The aim is to find the biaxial strain in the (001) plane at which CsCaF3 (cubic perovskite) has a mean nearest-neighbour distance of 2.4001 Å to within 0.0020 Å. Each run is a PBEsol calculation in VASP 6.6.1. Only -2, -1, 0, +1 and +2 % can be used as settings for the runs.

The first run, at 0 %, gives 2.4351 Å. The search moves to -2 %, because the value is too high and stretching a crystal usually moves its atoms apart. The result there is 2.4000 Å. That matches the target of 2.4001 Å within the tolerance, and the search stops here. Exactly 2.4001 Å would lie at about -1.99 %, interpolated between the runs.